The search described here concerns the pressure at which the lattice parameter a of AlCu2Au (Heusler) attains 5.947 Å, allowing a deviation of 0.004 Å. It relies on calculations with PBEsol, run in VASP 6.6.1. For this purpose, computations are limited to the values 0, 2.5, 5 and 7.5 GPa.

The search begins at 2.5 GPa, where the result is 5.978 Å. The result so far is too high. The relation that pressure usually shortens the lattice parameters determines the side on which the search continues, and the calculation at 7.5 GPa yields 5.923 Å. According to a linear estimate from the last two runs, the target lies at about 5.3 GPa. The calculation is carried out at 5 GPa, the nearest available setting, and produces 5.949 Å. The value falls within the accepted tolerance, which brings the search to an end after three runs.